## Locating the biaxial strain in the (100) plane that yields a desired volume per atom for CuHgSBr (Pmma)

The aim is a volume per atom of 24.59 Å³ (tolerance 0.02 Å³) for CuHgSBr (Pmma), to be reached by varying the biaxial strain in the (100) plane. Calculations use PET-MAD-S 1.6 in UPET. Runs can be carried out only at 0, +1, +2 and +3 %, with no intermediate settings.

The search begins at 0 %, with a result of 24.20 Å³. +1 % is chosen next because the value is too low and stretching a crystal usually gives it more volume. This run gives 24.36 Å³. Drawing a straight line through the last two results points to about +2.4 %. The run at +2 %, closest to this, gives 24.46 Å³. A straight line through the last two runs reaches the target at about +3.3 %. The nearest available setting, +3 %, gives 24.58 Å³. This value falls inside the tolerance, which concludes the search.